# Screening crystals of space group Fmm2 for a target Debye temperature

Among 8 crystals of space group Fmm2, we seek one whose Debye temperature equals 358 K within 10 K, evaluating the candidates one after another with PBEsol in Quantum ESPRESSO 7.5.

The mean atomic mass is already known for every candidate and is listed in the table below.

| candidate | mean atomic mass (u) |
|---|---|
| Mg2Cd2Te3Se | 91.90 |
| Si2GeSn | 61.88 |
| Mg2Hg2Se3S | 89.85 |
| Cs2SnBr3Cl3 | 81.18 |
| Mg2Hg2SeS3 | 78.12 |
| Si3Ge | 39.22 |
| Si3Sn | 50.74 |
| Si2SnC | 46.72 |

For crystals of space group Fmm2, earlier results indicate that the Debye temperature is mostly lower where the mean atomic mass is higher, and the search made use of this.

The first calculation, for Mg2Cd2Te3Se, yields 175 K. The value falls short of the target, so the next candidate has a lower mean atomic mass. This is Si3Sn, with 50.74 u, and it gives 361 K. This crystal therefore meets the target of 358 K, which completes the search after two runs.